This section looks for a minimum optical phonon frequency of 86 cm⁻¹ among 8 crystals of the Cu3Au type, with a tolerance of 3 cm⁻¹. Calculations use AM05 in VASP 6.6.1 and are done one by one. The table below lists the volume per atom of each candidate from earlier calculations.

| candidate | volume per atom (Å³) |
|---|---|
| GaIr3 | 14.02 |
| AlIr3 | 13.88 |
| Ir3Pb | 15.86 |
| InIr3 | 15.18 |
| Al3Co | 13.30 |
| ZrNi3 | 12.59 |
| LaPd3 | 17.84 |
| Co3Pt | 11.65 |

The choice is guided by earlier results for crystals of the Cu3Au type. In these, the minimum optical phonon frequency is mostly lower where the volume per atom is larger.

1. Co3Pt is calculated first. The minimum optical phonon frequency is 124 cm⁻¹.
2. To bring the value down, a crystal with a larger volume per atom is chosen. This is GaIr3 (14.02 Å³), which gives 87 cm⁻¹.

This meets the target of 86 cm⁻¹. The search ends here.